We search 12 point defects in crystals that contain cadmium for a change in volume per atom of -1.1 % within 0.2 %, running HSE06 in the unnamed code on one candidate after another.

Earlier calculations supply the distance to the site's neighbours for every candidate. The table collects these values.

| candidate | crystal structure | defect | mean distance to neighbours (Å) |
|---|---|---|---|
| GaCdSbSe | R3m | S-doped, cell of 52 atoms | 2.56 |
| Zn3Cd2Se4S | R3m | Mg-doped, cell of 40 atoms | 2.49 |
| CdGeAs2 | I-42d | Zn-doped, cell of 40 atoms | 2.52 |
| BeCd3S4 | P-43m | Se-doped, cell of 32 atoms | 2.29 |
| Zn4CdTe4Se | Imm2 | Sb-doped, cell of 50 atoms | 2.97 |
| CdP2 | Pna2_1 | Hg-doped, cell of 24 atoms | 2.59 |
| CdAg2SiS4 | Pmn2_1 | Ge-doped, cell of 32 atoms | 2.22 |
| CdSiP2 | I-42d | 10% Zn | 2.44 |
| Ga4CdSb4Se | R3m | Bi-doped, cell of 40 atoms | 2.77 |
| CdCuAgSiTe4 | I-4 | 20% Pb | 3.09 |
| ZnCd5Se2S4 | Cm | Br-doped, cell of 24 atoms | 2.86 |
| Mg2CdHgTe4 | P3m1 | In-doped, cell of 32 atoms | 2.90 |

The choice draws on earlier results for point defects in crystals that contain cadmium: where the distance to the site's neighbours is larger, the change in volume per atom is mostly larger as well.

Starting with Hg-doped CdP2, we obtain -0.2 %.

Above target. Next comes CdSiP2 with 10% Zn, with a smaller distance to the site's neighbours (2.44 Å), and the result is -1.0 %.

This crystal meets the target of -1.1 %, so the search ends after two runs.